## Which of the sheets that contain tin reaches the wanted ionisation energy

Which of 10 sheets that contain tin has an ionisation energy of 4.54 eV, within 0.07 eV? The ionisation energy is calculated with r2SCAN+rVV10 in VASP, one candidate at a time. The table below gives the mean nearest-neighbour distance of every candidate, taken from earlier calculations.

| candidate | form | mean nearest-neighbour distance (Å) |
|---|---|---|
| Pt2SnS6 | single layer | 2.409 |
| Sn2SeS | single layer | 2.611 |
| SnSe2 | 2 layers | 2.711 |
| Zr2HfSnSe8 | 2 layers | 2.671 |
| SnSe | 3 layers | 2.735 |
| Ti3SnS8 | single layer | 2.448 |
| Sn2TeSe | 2 layers | 2.803 |
| GeSnSeS | 2 layers | 2.518 |
| GeSn2Se6 | 2 layers | 2.606 |
| MgSnP2S6 | 2 layers | 2.176 |

In sheets that contain tin, as earlier results show, the ionisation energy mostly falls as the mean nearest-neighbour distance rises: a larger mean nearest-neighbour distance goes with a lower ionisation energy. This guides the search.

For a start, Pt2SnS6 is taken. Its ionisation energy is 6.71 eV.

The value lies above the target, so the next candidate needs a larger mean nearest-neighbour distance. Sn2TeSe, with 2.803 Å, gives 4.53 eV.

With 4.53 eV, Sn2TeSe meets the target. In total, two runs were made.